I searched for the biaxial strain in the (001) plane at which the volume per atom of Ce2CdPt2Pb (Cm) comes to 26.2 Å³, with a tolerance of 0.1 Å³, running PBE in VASP 6.6.1. My runs are limited to 0, +1.5, +3 and +4.5 %, with nothing in between.

At 0 % the first calculation gives 24.8 Å³. The current value is too low. I went to +3 % because stretching a crystal usually gives it more volume, and that run returned 25.7 Å³.

A linear estimate from the last two runs gives roughly +4.7 %, so the next run was at +4.5 %, the closest I can do, with 26.2 Å³. That is within the tolerance, so I stopped there.